## Searching crystals that contain nickel for a given transverse speed of sound

Using MACE-MPA-0 in MACE 0.3.16, I calculate the transverse speed of sound of one candidate at a time until one of 13 crystals that contain nickel reaches 2.642 km/s, within 0.070 km/s. I start from the mean nearest-neighbour distance of each candidate, known from earlier calculations:

| candidate | mean nearest-neighbour distance (Å) |
|---|---|
| NiCuRu (Imm2) | 2.578 |
| InNiAuSn (P3m1) | 2.657 |
| Fe2CoNi (Pmmm) | 2.523 |
| CoNi3SiGe3 (Pm) | 2.333 |
| Fe3Co2Ni7 (P2/m) | 2.493 |
| Ni3Ag3Sn2 (P-6m2) | 2.768 |
| Fe3Ni5PdPt3 (Pmmm) | 2.565 |
| HfV2NiSi4 (Pm) | 2.391 |
| Ni7PtSi6Ge2 (Pm) | 2.317 |
| ZrHfCo3NiSi4 (P2) | 2.370 |
| TiNi3 (Cu3Au type) | 2.552 |
| NiPtSiGe (Pmc2_1) | 2.395 |
| MgNi2Sn (Heusler) | 2.670 |

Earlier results for crystals that contain nickel show that those with a larger mean nearest-neighbour distance mostly have a lower transverse speed of sound. I use this to guide my choice. First I calculate MgNi2Sn, which gives 2.538 km/s. To bring the value up, I go to a crystal with a smaller mean nearest-neighbour distance: InNiAuSn (2.657 Å). It gives 1.744 km/s. For InNiAuSn the result went against the rule of thumb and away from the target. This tells me that more than the mean nearest-neighbour distance matters, and I go on with the search. To bring the value up, I go to a crystal with a smaller mean nearest-neighbour distance: NiPtSiGe (2.395 Å). It gives 2.493 km/s. Fitting a straight line through the two latest results, I estimate a mean nearest-neighbour distance of about 2.343 Å. No remaining crystal is closer than CoNi3SiGe3, with 2.333 Å, which gives 2.914 km/s. If I draw a straight line through the last two results, the target falls at a mean nearest-neighbour distance of about 2.373 Å. The closest remaining candidate is ZrHfCo3NiSi4, at 2.370 Å, and it yields 3.552 km/s. The rule of thumb fails for ZrHfCo3NiSi4: its result lies further from the target. So the mean nearest-neighbour distance is only part of the picture, and I keep searching. To bring the value down, I go to a crystal with a larger mean nearest-neighbour distance: HfV2NiSi4 (2.391 Å). It gives 2.604 km/s. This is the crystal I was looking for, so the search ends here.